## Searching crystals that contain oxygen for a wanted degree of spin polarisation near the Fermi level

Among 10 crystals that contain oxygen, I'm looking for one whose degree of spin polarisation near the Fermi level comes to 98.9 %, within 2.0 %. Method: LDA in VASP 6.6.1, one candidate per run. All structures come from an earlier relaxation with PBEsol.

Each candidate's mean atomic mass is already available. The list:

\begin{tabular}{lrr}
\hline
candidate & structure & mean atomic mass (u) \\
\hline
BaSrRu2O6 & Fm-3m & 52.31 \\
Na2CuO2 & P-3m1 & 28.30 \\
MgFeO3 & R-3 & 25.63 \\
CuSnO3 & R32 & 46.05 \\
Ba2TaRuO6 & Fm-3m & 65.27 \\
MgCoO2 & P4/mmm & 28.81 \\
Sr2ZrRuO6 & I4/m & 46.35 \\
FeBO3 & R-3c & 22.93 \\
Fe3TeO6 & R3 & 39.11 \\
TiBO3 & R-3c & 21.33 \\
\hline
\end{tabular}

The choice leans on earlier results for crystals that contain oxygen, where a higher mean atomic mass has mostly meant a lower degree of spin polarisation near the Fermi level.

Starting with Na2CuO2, the calculated degree of spin polarisation near the Fermi level is 86.7 %. The result is below the target, so the next candidate should have a lower mean atomic mass. TiBO3 has 21.33 u and comes out at 99.0 %. This result fits, so this crystal is the answer and the search ends.